The question is which of 15 crystals that contain nitrogen has a minimum direct gap of 1.4 eV, within 0.1 eV. The minimum direct gap is calculated for one candidate at a time with B3LYP in VASP 6.6.1. Before these calculations, all structures were relaxed with PBE. Each candidate's mean atomic mass is already available and appears in the table below.

```
candidate  structure  mean atomic mass (u)
ZnSiN2          P3m1                    30
Sn3N4          I-43d                    59
Ti2N2O        Cmc2_1                    28
GaInN2         P-4m2                    53
Al2GaInN4       P3m1                    37
B2PN             R3m                    17
GaIn5N6         P3m1                    61
GaN         P6_3/mmc                    42
YScGaN3         P3m1                    41
ScInN2        Pna2_1                    47
Al2GaN3       Cmc2_1                    28
Sc3InN4        Pm-3m                    38
YScInN3         P3m1                    48
Si2N2O        Cmc2_1                    20
YN         NiAs type                    51
```

The choice is guided by earlier results for crystals that contain nitrogen. In these, crystals with a higher mean atomic mass mostly have a smaller minimum direct gap.

1. The calculation for B2PN, the first candidate, gives 3.0 eV.
2. Too high, so I pick ZnSiN2, whose mean atomic mass is higher at 30 u. Its result is 2.3 eV.
3. The last two results, on a straight line, call for a mean atomic mass near 47 u. ScInN2 comes closest with 47 u and gives 3.8 eV.
4. ScInN2 does not follow the rule of thumb: its result moved away from the target. So mean atomic mass is not the whole story. The search goes on. Since the value is too high, a higher mean atomic mass is needed. GaIn5N6 has 61 u and gives 1.1 eV.
5. A straight line through the last two results puts the target at a mean atomic mass of about 59 u. Of those left, Sn3N4 comes nearest (59 u). It gives 1.5 eV.

This is the crystal that was looked for, so the search ends here.